Screening films with (11-20) faces by electron affinity

The question is which of 10 films with (11-20) faces has an electron affinity of 3.3 eV, within 0.1 eV. The electron affinity is calculated with PBE+D3(BJ) in CP2K, one candidate at a time. The crystal structures were relaxed with PBEsol before these calculations.

Previously calculated values of the band gap are shown below. Each row is one candidate.

```
candidate,crystal structure,film,band gap (eV)
Zn3HgS4(11-20),P3m1,9.6 Å,1.721
InGaZnO4(11-20),R3m,6.6 Å,1.633
SiC3(11-20),R3m,5.6 Å,0.426
ZnS(11-20),wurtzite,11.3 Å,2.625
MgZn3O4(11-20),R3m,6.4 Å,1.699
Si4Ge2SnC3(11-20),P3m1,3.5 Å,0.774
In5Sb2As3(11-20),R3m,6.6 Å,0.302
Zn3CdO4(11-20),P3m1,4.9 Å,1.379
ZnCdHgTe3(11-20),P3m1,4.5 Å,2.119
CdZnS2(11-20),R3m,5.9 Å,2.091
```

Candidates are chosen with one trend in mind. In earlier results for films with (11-20) faces, those with a larger band gap mostly show a smaller electron affinity.

The first candidate is Si4Ge2SnC3(11-20). Its electron affinity comes out as 4.2 eV. The result is above the target. The next candidate should have a larger band gap. That is ZnCdHgTe3(11-20), at 2.119 eV, which gives 3.1 eV. A straight line through the last two results puts the target at a band gap of about 1.874 eV. Of the crystals left, Zn3HgS4(11-20) comes nearest, with 1.721 eV. It gives 4.1 eV. By a straight line through the last two results, the target lies near a band gap of 2.039 eV. The next candidate is CdZnS2(11-20), with 2.091 eV. It gives 3.8 eV. The search ends here without a match. Based on the results so far and the rule that guided the search, the wanted crystal should have a band gap between 2.091 eV and 2.119 eV. None of the untried candidates falls in that range. The closest result was that of ZnCdHgTe3(11-20), at 3.1 eV.